Among 16 crystals that contain ytterbium, one is sought whose minimum direct gap is 2.251 eV, within 0.100 eV. Each candidate is calculated in turn, using PBEsol in VASP 6.6.1.

Below, the mean nearest-neighbour distance of each candidate is given. All values stem from earlier calculations.

| candidate | structure | mean nearest-neighbour distance (Å) |
|---|---|---|
| YbYH2O4 | Pm | 1.599 |
| CaYbMg4Bi4 | C2/m | 2.974 |
| YbTe | rock salt | 3.114 |
| YbPbS2 | R-3m | 2.832 |
| NaYbTe2 | R-3m | 3.061 |
| YbLuAl2O6 | P-3m1 | 1.922 |
| YbPbSe2 | R-3m | 2.950 |
| SrYbMg4Bi4 | C2/m | 2.984 |
| Yb2SO | P4/mmm | 2.596 |
| NaYbSe2 | R-3m | 2.846 |
| YbYAl2O6 | P-3m1 | 1.926 |
| NaYbS2 | R-3m | 2.725 |
| YbPbTe2 | R-3m | 3.155 |
| YbNb2O6 | P4/mmm | 2.019 |
| BaYbMg4Bi4 | C2/m | 3.001 |
| YbWSnO6 | P4mm | 1.979 |

The choice is guided by earlier results. For crystals that contain ytterbium, those with a larger mean nearest-neighbour distance mostly show a smaller minimum direct gap.

First, NaYbS2 is calculated. The result is 3.115 eV. The value is too high. So the search moves to a larger mean nearest-neighbour distance. The next candidate is NaYbTe2 (3.061 Å), which gives 2.251 eV. This is the crystal that was looked for. The search ends here.